The question for CsI (rock salt) is at which thickness of a film with (001) faces its electron affinity reaches 1.092 eV, within 0.007 eV. We answer it with r2SCAN calculations in GPAW. Before these calculations, the structures had already been relaxed with PBEsol. We can run the calculation at 3.8, 7.6, 11.5 and 15.3 Å, but not at settings between these values.

Our first calculation was done at 3.8 Å. It gives 0.947 eV.

The first run already used the setting at the end of the range, and its value came out too low. Only settings on one side remain, so the next run used 7.6 Å, which gave 0.991 eV.

We are closer but not there yet, so we continued in the same direction to 11.5 Å. It gives 1.056 eV.

Since the last step did not go far enough, the next setting is 15.3 Å, further in the same direction, with a result of 1.091 eV.

That result falls inside the tolerance, and the search ends after four runs.